Target: a band gap of 5.207 eV for Li2O (antifluorite), within 0.020 eV. To get there, the pressure is changed and each run is calculated in CP2K with PBE. The available settings are 0, 2.5, 5 and 10 GPa, and no others can be run.

First run at 0 GPa: 5.050 eV. First run used the outermost setting, and the value was too low. That leaves settings on one side only. Next: 5 GPa, which gives 5.283 eV.

Drawing a straight line through the two latest results points to roughly 3.4 GPa. At 2.5 GPa, the nearest setting, the value is 5.219 eV. This meets the target of 5.207 eV. Search ends.